Choice of a crystal among crystals of space group I4/mmm that contain germanium by density

Which of 16 crystals of space group I4/mmm that contain germanium has a density of 10.91 g/cm³, within 0.30 g/cm³? The density is calculated with PBEsol in the unnamed plane-wave code, one candidate at a time. The table lists the known mean atomic mass of every candidate.

```
candidate     mean atomic mass (u)
Zn3Ge2As2O2                  58.14
VCo2Ge2                      62.81
W3Ge4                       120.29
HoOs2Ge2                    138.13
ZrTiGe                       70.57
Ge2SnS3                      60.02
Ni3Pt5Si8Ge8                 81.55
Ni2Si2Ge                     49.24
SrPd2Ge2                     89.14
SrNi2Ge2                     70.05
CaCo2Ge2                     60.64
LaAu2Ge2                    135.62
Cs2GePbI4Br2                121.31
LaNi2Ge2                     80.31
CaCu2Ge2                     62.49
VGe2                         65.40
```

The search is guided by a trend seen in earlier results for crystals of space group I4/mmm that contain germanium: where the mean atomic mass is higher, the density is mostly higher as well.

First comes VGe2. Its density is 7.61 g/cm³. Since the value lies below the target, SrPd2Ge2 is chosen next for its higher mean atomic mass of 89.14 u. It yields 7.62 g/cm³. To raise the result, a crystal with a higher mean atomic mass is taken: Cs2GePbI4Br2 (121.31 u). Its result is 4.86 g/cm³. The rule of thumb fails for Cs2GePbI4Br2, whose result moved away from the target. The mean atomic mass does not settle the matter alone. Since the value lies below the target, HoOs2Ge2 is chosen next for its higher mean atomic mass of 138.13 u. It yields 13.13 g/cm³. Drawing a straight line through the last two results gives a mean atomic mass of about 133.61 u. LaAu2Ge2, with 135.62 u, lies nearest and yields 11.05 g/cm³. Its result meets the target of 10.91 g/cm³ within the tolerance, and the search among the crystals ends.